Calculations with r2SCAN in VASP were performed for one candidate at a time, to identify which of 14 crystals that contain aluminium has a minimum direct gap of 2.76 eV within 0.08 eV.

Values of the mean nearest-neighbour distance from earlier calculations are collected below for all candidates.

| candidate | structure | mean nearest-neighbour distance (Å) |
|---|---|---|
| Al2Ga2InAs5 | Cm | 2.4697 |
| Al4SbAs2P | Pmm2 | 2.4449 |
| Al4AsP3 | Pm | 2.3781 |
| LaAl2SbO6 | I-42m | 2.0091 |
| AlIn4Sb5 | R3m | 2.7849 |
| AlGa5N6 | R3 | 1.9227 |
| AlGa3As3P | Cm | 2.4085 |
| YAl2GaN4 | P3m1 | 1.9454 |
| Al2CO | P-6m2 | 1.9873 |
| Al2GaInSe6 | Cm | 2.4264 |
| Al2In2BP5 | Cm | 2.2538 |
| Ga3AlN4 | Cm | 1.9187 |
| LaSc2AlN4 | P2/m | 2.1962 |
| Al2Ga2InAs5 | R3m | 2.4692 |

Within crystals that contain aluminium, earlier results link a larger mean nearest-neighbour distance to a smaller minimum direct gap in most cases. The candidates were chosen on this basis. First, Al2GaInSe6 was calculated. The result is 1.82 eV. The value lies below the target. LaSc2AlN4, whose mean nearest-neighbour distance is smaller at 2.1962 Å, was calculated next and gives 0.69 eV. Contrary to the expected trend, the result for LaSc2AlN4 is further from the target. The mean nearest-neighbour distance is therefore not all that counts. Further candidates were calculated. To raise the result, a candidate with a smaller mean nearest-neighbour distance was selected: Ga3AlN4, with 1.9187 Å. It gives 2.90 eV. Linear estimate: a mean nearest-neighbour distance of about 1.9363 Å. Nearest remaining candidate: YAl2GaN4, with 1.9454 Å. Result: 2.67 eV. Since the value falls short of the target, AlGa5N6 was taken next because of its smaller mean nearest-neighbour distance of 1.9227 Å. The result is 2.71 eV. With this result within the tolerance, the search is complete. It required five runs.